Finding the strain along [11-20] under uniaxial stress at which Sb2Te2Se (R-3m) reaches a target density

We sought the strain along [11-20] under uniaxial stress at which the density of Sb2Te2Se (R-3m) reaches 6.406 g/cm³, within 0.005 g/cm³, using PBE+D3(BJ) calculations in VASP 6.6.1. Only the settings -1.5, 0, +1.5 and +3 % are accessible in the present set of runs.

The first run, at 0 %, gives 6.465 g/cm³. At this stage the result was too high. It is known that stretching a crystal usually lowers its density, so +3 % was chosen next, giving 6.403 g/cm³. No further settings were tried, as this value falls within the tolerance. The search thus required two runs.